## Finding the biaxial strain in the (001) plane that gives CoNi3Ge4 (Pm) a set mean nearest-neighbour distance

The mean nearest-neighbour distance of CoNi3Ge4 (Pm) depends on the biaxial strain in the (001) plane. We look for the setting that gives 2.3477 Å, within 0.0010 Å. Each run uses PET-OMat-S in UPET 0.3.1. We can run the calculation only at -3.6, -2.4, -1.2 and 0 %.

We start at -3.6 %. The result is 2.3355 Å. Physics points the way here: stretching a crystal usually moves its atoms apart. With the value too low, we pick -1.2 %. The result is 2.3437 Å. The linear estimate from the last two runs is about 0.0 %. The nearest setting we can use is 0 %. The result is 2.3504 Å. The target of 2.3477 Å sits between the results of -1.2 % and 0 %, two adjacent settings. Neither is close enough. So the search stops here. The nearer one is 0 %, which gives 2.3504 Å. A straight line between them meets the target at about -0.5 %.